Selecting from crystals of four elements by Debye temperature

The aim is to find which of 8 crystals of four elements has a Debye temperature of 549 K, to within 9 K. The Debye temperature is calculated for one candidate at a time with SevenNet-l3i5 in SevenNet 0.13.0. The candidates are listed below with their mean atomic mass, which is already known.

| candidate | mean atomic mass (u) |
|---|---|
| InAg2AuPd (R3m) | 127 |
| Ga3In3TeSe5 (Pm) | 90 |
| MgZn3Cd2O6 (R3) | 45 |
| In2CdGeO6 (P-6m2) | 51 |
| Ba2HfPbO6 (P4/mmm) | 76 |
| Mg2Hg2SeS3 (P3m1) | 78 |
| Sc4AlGaN6 (Cm) | 30 |
| GaInBiP (Cm) | 106 |

Among crystals of four elements, a higher mean atomic mass has mostly gone with a lower Debye temperature in earlier results. The search uses this to pick the next candidate.

1. The first candidate is Ga3In3TeSe5, with a Debye temperature of 204 K.
2. The value is below the target. The next candidate has a lower mean atomic mass: Sc4AlGaN6, at 30 u, which gives 548 K.

That matches the target of 549 K, and the search stops after two runs.